Problem: from 12 crystals of four elements, find a crystal with a formation energy of −0.60 eV/atom (tolerance 0.05 eV/atom). The formation energy is computed with r2SCAN in VASP 6.6.1 for one candidate at a time.

The table below gives the mean nearest-neighbour distance of every candidate, taken from earlier calculations.

| candidate | structure | mean nearest-neighbour distance (Å) |
|---|---|---|
| YAlInN3 | P3m1 | 2.2411 |
| Sc3Al3Ga2N8 | Cm | 2.0447 |
| ZnBeSn2As4 | I-4 | 2.3919 |
| AlGaIn2P4 | R3m | 2.4087 |
| Al4Ga2AsN5 | Cm | 1.9551 |
| Al8CoNi4Ag | P2/m | 2.4146 |
| Li3Fe3PdO8 | R-3m | 2.0442 |
| ScTaInAs | Pmmn | 2.6398 |
| AlIn2BSb4 | Cm | 2.5360 |
| Cd4HgTe2Se3 | Cm | 2.6980 |
| Hf5Ge2SnC2 | R3m | 2.3729 |
| NaAuBrCl | R3m | 2.6268 |

Earlier results for crystals of four elements show that those with a larger mean nearest-neighbour distance mostly have a higher formation energy. This guides the choice of candidates.

For NaAuBrCl, chosen first, the result is −0.95 eV/atom. The result is below the target. The next candidate should have a larger mean nearest-neighbour distance, and Cd4HgTe2Se3 (mean nearest-neighbour distance 2.6980 Å) gives −0.57 eV/atom. Its result lies within the tolerance, so this is the crystal that was looked for.